# Ga4SeS3 (P3m1) and the biaxial strain in the (0001) plane needed for a target effective electron mass

This search asks which biaxial strain in the (0001) plane gives Ga4SeS3 (P3m1) an effective electron mass of 0.657 mₑ, to within 0.020 mₑ. Each step is a PBE+D3(BJ) calculation in SIESTA 5.4.2. We can compute the crystal only at -1.6, -0.8, 0, +0.8 and +1.6 %.

At 0 %, the calculation returns 0.170 mₑ.

That is too low, and one run does not show which way to go, so we try -1.6 %. It gives 0.645 mₑ.

With 0.645 mₑ at -1.6 %, the search reaches its goal of 0.657 mₑ after two runs.